The task is to determine the strain along [010] under uniaxial stress that brings the uniaxial stress of Al7GaP8 (Pm) to 1.1 GPa within 0.2 GPa. All runs use PBEsol in the unnamed code. Runs are available only at the following settings: -2, -1, +1 and +2 %.

The first run, at -2 %, gives -2.6 GPa. Status: too low. Because more stretching needs more tensile stress, the search moves to +1 %, which yields 1.2 GPa. This is within tolerance of the target, and the search ends. For reference, interpolating between runs gives about +0.92 % for exactly 1.1 GPa.